# Selection of crystals of space group Pmma by effective electron mass

Among 11 crystals of space group Pmma, one is sought whose effective electron mass equals 0.94 mₑ to within 0.03 mₑ. Candidates are calculated in turn with PBE, using VASP.

Previous calculations have established the band gap of all candidates. The values are collected in the table that follows.

| candidate | band gap (eV) |
|---|---|
| SnSiO4 | 2.139 |
| LaLuAl2O6 | 4.252 |
| ZnCdSnO4 | 0.380 |
| GaInCu2O4 | 0.354 |
| NbAlO4 | 3.286 |
| Li2BiSbO4 | 0.393 |
| CuHgSBr | 0.447 |
| Sc2TaNbO8 | 2.182 |
| Sr2ZrHfO6 | 3.747 |
| LuYAl2O6 | 4.514 |
| ScTaPb2S6 | 0.502 |

Among crystals of space group Pmma, a larger band gap has generally gone together with a larger effective electron mass in earlier results, and the search makes use of this.

For GaInCu2O4, the first candidate, the calculation yields 0.44 mₑ.

A larger band gap is called for, as the last value was too low. For SnSiO4, with a band gap of 2.139 eV, the calculation gives 0.49 mₑ.

As the result falls short of the target, the next candidate should have a larger band gap. NbAlO4, with 3.286 eV, gives 3.30 mₑ.

On a linear estimate from the two most recent results, the target corresponds to a band gap near 2.323 eV. The closest remaining candidate is Sc2TaNbO8, at 2.182 eV. Its result is 0.96 mₑ.

Its value lies within the tolerance, and this crystal is accordingly the one that was sought. The search required four runs.